This section asks which pressure gives NiSi2 (fluorite) a Fermi velocity of 6.37 ×10⁵ m/s, within 0.03 ×10⁵ m/s, and answers it with PBEsol calculations in the unnamed plane-wave code. Calculations can be done at 0, 5, 10, 15 and 20 GPa and at no other setting.

The first run, at 10 GPa, gives 6.21 ×10⁵ m/s. With the value too low and the direction unknown after one run, the next run is at 20 GPa. It yields 5.91 ×10⁵ m/s. The last two runs, joined by a straight line, point to about 4.7 GPa. At 5 GPa, the nearest setting available, the result is 6.38 ×10⁵ m/s. The result lies close enough to 6.37 ×10⁵ m/s, so the search stops after three runs.

Every run described above is included in the table below, which keeps the order in which the runs were made.

| pressure (GPa) | mean Fermi velocity (×10⁵ m/s) |
|---|---|
| 10 | 6.21 |
| 20 | 5.91 |
| 5 | 6.38 |